**Finding the pressure at which Sb2TeS2 (I4/mmm) has the desired density**

Calculations with PET-OMat-S, run in UPET 0.3.1, are used to find the pressure that gives Sb2TeS2 (I4/mmm) a density of 5.81 g/cm³ within 0.04 g/cm³. The available settings are limited to 0, 2, 4 and 8 GPa, and no runs can be made at other values.

Starting at 0 GPa, the result is 5.58 g/cm³.

It is known that pressure raises the density. With the current value too low, this points to 2 GPa as the next setting, which gives 5.80 g/cm³.

Since this is within the tolerance, the search is closed, having taken two runs in total.